## Pressure required for a given minimum direct gap in InCuO2 (P6_3/mmc)

At which pressure does the minimum direct gap of InCuO2 (P6_3/mmc) reach 0.983 eV, within 0.009 eV? This is determined by calculations with revTPSS in VASP 6.6.1. Prior to these calculations, all structures had been relaxed with PBEsol. Calculations can be carried out at 0, 2, 4 and 8 GPa and at no other settings.

The first run is made at 0 GPa. Result: 0.801 eV. 4 GPa was chosen next, because the first run, made at one end of the range, had given a value that was too low and left settings on only one side. It gave 0.899 eV.

The linear estimate is about 7.4 GPa. Nearest setting: 8 GPa. Result: 0.983 eV. This is within the tolerance, and the search ends.